The question to be answered is at which strain along [001] under uniaxial stress the volume per atom of In4BiSb3 (P-43m) reaches 36.145 Å³, within 0.010 Å³. It is answered by calculations with r2SCAN in the unnamed code. It is assumed that runs are possible at 0, +0.8, +1.6 and +2.4 % and at no other settings.

A first run is made at 0 %, and a value of 36.063 Å³ is obtained. It is known that stretching a crystal usually gives it more volume. With the current value too low, the setting is therefore moved to +0.8 %, and 36.139 Å³ is obtained. The result agrees with the target within the tolerance, so the search is stopped after two runs.